# A search over the thickness of a film with (001) faces for a wanted density of states near the Fermi level of Rh (fcc)

Target: a density of states near the Fermi level of 1.34 states/eV per atom for Rh (fcc), within 0.04 states/eV per atom, reached by adjusting the thickness of a film with (001) faces. Method: PBE, in CP2K. Structural relaxation was not part of these runs. It had been done before, with PBEsol. We can perform runs at 3.8, 9.5, 15.2 and 20.9 Å, but at no other settings.

The first run, at 3.8 Å, gives 2.24 states/eV per atom. The value obtained at the extreme setting used first is too high. This leaves only the settings on one side to be examined, beginning with 15.2 Å, for which the calculation gives 1.44 states/eV per atom. The value moved toward the target but did not reach it. Going further, to 20.9 Å, gives 1.35 states/eV per atom. The deviation from the target is now within the tolerance. The search therefore ends after three runs.